The task is to find, among 10 crystals of space group C2 that contain oxygen, the one with a density of 4.27 g/cm³ within 0.09 g/cm³. Calculations with SevenNet-l3i5+D3(BJ) in SevenNet treat the candidates one by one.

Below, the table shows the mean atomic mass of each candidate, available beforehand.

```
candidate,mean atomic mass (u)
AuAsP2O7,41
Si3CO8,19
Si2GePbO8,39
Si2GeO6,25
YSc2AlSi4O14,25
SnC3O8,24
GeC3O8,20
LaYTa2O8,60
Ti2GeO6,29
ZrTiO4,34
```

In earlier results for crystals of space group C2 that contain oxygen, the density is mostly higher when the mean atomic mass is higher. The candidates are chosen with this in mind.

The first candidate is Si2GeO6. Its density is 3.20 g/cm³. Too low. A candidate with a higher mean atomic mass follows, namely ZrTiO4 at 34 u, and yields 4.27 g/cm³. The crystal therefore fits the target, which ends the search.